This search looks for the biaxial strain in the (0001) plane that gives GaSe (R3m) a density of 4.774 g/cm³, to within 0.010 g/cm³. Each run is a PBE+D3 calculation in GPAW. Runs can be made at -2, -1, 0, +1 and +2 % only.

At 0 %, the first result is 4.902 g/cm³. The result so far was too high. Since stretching a crystal usually lowers its density, the next run used +2 %. It gave 4.780 g/cm³. This is within the tolerance, and the search ended.